Among 10 crystals that contain titanium, I looked for one with a formation energy of -2.2066 eV/atom, within 0.0500 eV/atom, calculating one at a time with PBE+D3(BJ) in GPAW.

The table below collects the mean nearest-neighbour distance of the candidates from earlier calculations.

```json
[
  {"candidate": "Hf2TiS6", "structure": "C2/m", "mean nearest-neighbour distance (Å)": 2.48},
  {"candidate": "TiNbI8", "structure": "C2", "mean nearest-neighbour distance (Å)": 2.69},
  {"candidate": "ZrTiSn2Te8", "structure": "P2/m", "mean nearest-neighbour distance (Å)": 2.84},
  {"candidate": "Hf2TiSe2S4", "structure": "P-3m1", "mean nearest-neighbour distance (Å)": 2.53},
  {"candidate": "Ti3TaTe8", "structure": "P-3m1", "mean nearest-neighbour distance (Å)": 2.75},
  {"candidate": "HfTiCl8", "structure": "P2", "mean nearest-neighbour distance (Å)": 2.32},
  {"candidate": "HfTiSn3Se5S5", "structure": "P3m1", "mean nearest-neighbour distance (Å)": 2.60},
  {"candidate": "TiWO4", "structure": "P-6m2", "mean nearest-neighbour distance (Å)": 2.02},
  {"candidate": "ZrTi2Se5S", "structure": "P3m1", "mean nearest-neighbour distance (Å)": 2.56},
  {"candidate": "TiMo3Se3S5", "structure": "P3m1", "mean nearest-neighbour distance (Å)": 2.45}
]
```

For crystals that contain titanium, previous results suggest that the mean nearest-neighbour distance and the formation energy mostly rise together. Candidates with a larger mean nearest-neighbour distance should therefore have a higher formation energy, and I chose on that basis.

ZrTi2Se5S came first and gave -1.2430 eV/atom. Since the result was too high, I moved to a crystal with a smaller mean nearest-neighbour distance, TiWO4 (2.02 Å), and got -2.1726 eV/atom. Since this is within the tolerance, this crystal is the answer, found after two runs.